**Determination of the pressure at which HgRuP2 (R3m) attains a prescribed density**

This problem asks for the pressure that brings the density of HgRuP2 (R3m) to 7.4 g/cm³, within 0.1 g/cm³. Each run is an LAK calculation in VASP. Runs are possible at 0, 1.5, 3 and 6 GPa, and at no intermediate or other setting.

The first run, at 3 GPa, gives 7.1 g/cm³. The current value is too low. It is known that pressure raises the density, so the search continues with 6 GPa, which yields 7.4 g/cm³. The result agrees with the target of 7.4 g/cm³ within the tolerance, so the search is complete after two runs.